This section finds the biaxial strain in the (001) plane giving Ga3AlN4 (Pm) a density of 5.465 g/cm³, within 0.010 g/cm³, using PBE+D3 calculations in SIESTA 5.4.2. The permitted settings are -3, -2, -1 and 0 %. No other values can be requested.

A first calculation at -3 % gives 5.536 g/cm³. Value so far: too high. Physically, stretching a crystal usually lowers its density. The search therefore moves to -2 %, with the result 5.462 g/cm³. That lies within the tolerance, so no further runs are made.